# Identification of a crystal with a prescribed mean nearest-neighbour distance among crystals that contain hafnium

Which of 10 crystals that contain hafnium has a mean nearest-neighbour distance of 2.04 Å, to within 0.03 Å, is determined by calculating one candidate after another with r2SCAN in VASP. The candidates are listed below together with their mean atomic masses, which are known in advance.

| candidate | structure | mean atomic mass (u) |
|---|---|---|
| ZrHfGa | Ima2 | 113.1 |
| HfTa3C2 | C2/m | 124.2 |
| HfCoNiSi2 | Cmme | 70.5 |
| HfSnO4 | P2_12_12 | 60.2 |
| Hf2TiSnC2O2 | Pm | 72.4 |
| Hf3Ti3N4 | R32 | 73.5 |
| ZrHfSe4 | R-3m | 97.6 |
| CaHfPd4P4 | C2/m | 76.8 |
| HfGeO3 | R3m | 59.8 |
| Hf2Al3C2N3 | Imm2 | 50.4 |

Earlier results for crystals that contain hafnium show that those with a higher mean atomic mass mostly have a larger mean nearest-neighbour distance. This was used to guide the choice of candidates.

The first candidate is HfGeO3, for which a mean nearest-neighbour distance of 1.98 Å is obtained.

This result is too low, so a crystal with a higher mean atomic mass is taken next: HfCoNiSi2, with a mean atomic mass of 70.5 u. It gives 2.35 Å.

A straight line through the last two results places the target at a mean atomic mass of about 61.5 u. Of the remaining candidates, HfSnO4 (60.2 u) comes closest and gives 2.03 Å.

As this value lies within the tolerance of the target, the search among the crystals was concluded with this candidate.